At which pressure does the volume per atom of LaVO4 (I4_1/amd) reach 15.27 Å³, within 0.03 Å³? You answer this with TPSS calculations in VASP. You can run the calculation only at 0, 1.5, 3 and 4.5 GPa.

Run one uses 0 GPa and returns 15.46 Å³. So far the result is too high. We know that pressure lowers the volume per atom. This tells us which side to search, and the next run uses 3 GPa, which gives 15.06 Å³. A straight line through the two latest points meets the target at roughly 1.4 GPa. At 1.5 GPa, the nearest setting, the result is 15.25 Å³. This lies within the tolerance, so the search stops.

The table below lists every run described above, in the order in which they were made.

```
pressure (GPa)  volume per atom (Å³)
0                              15.46
3                              15.06
1.5                            15.25
```